Worked exercise: using PBEsol in GPAW, determine the pressure for which the mean nearest-neighbour distance of Ta3Si5 (P4/mmm) equals 2.6523 Å to within 0.0030 Å. Runs are available at 0, 5, 10 and 15 GPa only, so the answer must be sought among these settings.

The opening run is made at 0 GPa, and it returns 2.7184 Å. As the current value is too high and pressure usually brings the atoms closer together, the search moves to 10 GPa. This gives 2.6710 Å.

The straight line through the last pair of points crosses the target at about 13.9 GPa, so the next run is at 15 GPa, the nearest setting. It yields 2.6510 Å. We are within the tolerance, so the search is complete.